The target is an elastic constant C44 of 17.6 GPa, with a tolerance of 2.0 GPa. There are 13 crystals that contain tin to choose from. We calculate them one at a time, with MACE-MPA-0 in MACE 0.3.16.

Before we start, let us look at what is known. Earlier calculations provide the formation energy of each candidate. The table lists them.

| candidate | structure | formation energy (eV/atom) |
|---|---|---|
| Co4GeSn | P-6m2 | 0.0531 |
| Si3Sn13 | P3m1 | 0.0940 |
| FeSn2 | P4/mmm | 0.1125 |
| Zr4Zn3SnO12 | Im-3 | -2.5790 |
| Li4Au2SiSn | R3m | -0.4880 |
| HfZnCdSnO6 | R3 | -2.1657 |
| Ge2Sn | P3m1 | 0.0404 |
| NiAu2Sn | Heusler | 0.0577 |
| Ta3SnTe6 | P6_3/mcm | -0.2663 |
| AlInSn2O6 | R3 | -1.8613 |
| ZnGeSn2O6 | R3 | -1.5067 |
| Ti2FeSnC | P4/mmm | -0.4174 |
| MnAgPtSn | F-43m | -0.1617 |

Earlier work on crystals that contain tin gives us a hint. If the formation energy is higher, the elastic constant C44 is mostly lower. We follow this hint when choosing.

We start with AlInSn2O6. The calculation gives 48.1 GPa.

The value lies above the target. The next candidate should have a higher formation energy. Ti2FeSnC has -0.4174 eV/atom, and it gives 72.8 GPa.

The result for Ti2FeSnC moved away from the target. This goes against the rule of thumb. So the formation energy is not all that counts. We continue the search. To lower the result, a candidate with a higher formation energy is needed, and FeSn2 (0.1125 eV/atom) is calculated next, giving 14.8 GPa.

A linear estimate from the last two results places the target near a formation energy of 0.0869 eV/atom. The closest remaining candidate is Si3Sn13, at 0.0940 eV/atom, giving 10.6 GPa.

Here the rule of thumb fails. Si3Sn13 moved us away from the target. The formation energy does not explain everything. We continue. To raise the result, the search moves to a lower formation energy: Ta3SnTe6, with -0.2663 eV/atom, gives 16.7 GPa.

This crystal fits. The search is over.